Among 9 crystals that contain tin, the aim is to find one with a band gap of 1.039 eV, within 0.030 eV, calculating one candidate at a time with rSCAN in GPAW. From earlier calculations, the mean nearest-neighbour distance is available for every candidate. These values appear in the table that follows.

| candidate | structure | mean nearest-neighbour distance (Å) |
|---|---|---|
| AuSn2 | fluorite | 2.9171 |
| ScAuSn | half-Heusler | 2.8009 |
| PdSn2 | fluorite | 2.8071 |
| GeSn | zinc blende | 2.6507 |
| SnC | zinc blende | 2.1806 |
| SiSn | zinc blende | 2.6022 |
| InSn | P3m1 | 3.2961 |
| Si5Sn | P3m1 | 2.3868 |
| TiNiSn | half-Heusler | 2.5534 |

Among crystals that contain tin, a larger mean nearest-neighbour distance has mostly gone with a smaller band gap in earlier results, and the choice of candidates follows this. Starting with SiSn, the calculation gives 0.773 eV. To bring the value up, the next candidate is TiNiSn, whose mean nearest-neighbour distance is smaller at 2.5534 Å. The result is 0.537 eV. The result for TiNiSn moved away from the target, against the rule of thumb, so mean nearest-neighbour distance is not all that counts. The search continues. Since the value is too low, a crystal with a smaller mean nearest-neighbour distance is chosen next. This is SnC, with 2.1806 Å, and it gives 1.058 eV. This crystal is therefore the one that was sought.